The aim was to find, among 11 crystals of space group P2_1, one whose volume per atom is 12.86 Å³ to within 0.50 Å³, calculating candidates one after another with PBEsol in VASP 6.6.1.

We already had the mean atomic mass of each candidate, listed here.

```
candidate	mean atomic mass (u)
Ru2SiGe	75.7
WMoS6	59.0
AlInAsN3	43.1
SiGe	50.4
SiAsPO7	24.6
ScTaO4	48.3
Cr2AlAs	51.5
YTaO4	55.6
MnPtSiGe	87.7
WMoSe6	94.2
WMoO6	47.0
```

For crystals of space group P2_1, earlier results show a larger volume per atom mostly where the mean atomic mass is higher, so this trend guides the search.

We started with MnPtSiGe, which gives 13.73 Å³. This is too high, so we turned to a crystal with a lower mean atomic mass: Ru2SiGe, whose mean atomic mass is 75.7 u, gives 13.50 Å³. A linear estimate from the last two results points to a mean atomic mass of about 42.3 u. Among those left, AlInAsN3 (43.1 u) is closest, with a result of 12.98 Å³. With this the target of 12.86 Å³ is met within the tolerance, and this crystal is the answer.